The pressure is sought at which the electronic permittivity of Lu2Si2O7 (C2/m) comes to 3.133, to within 0.004. Runs use r2SCAN with the unnamed code. The answer is limited to the computed settings, which are 0, 4, 8, 12 and 16 GPa.

The first run, at 12 GPa, gives 3.157.

Since the result exceeds the target and a single run cannot show the direction, 8 GPa is tried next. The result is 3.134.

This value is close enough to 3.133, so no further runs are needed. Total: two runs.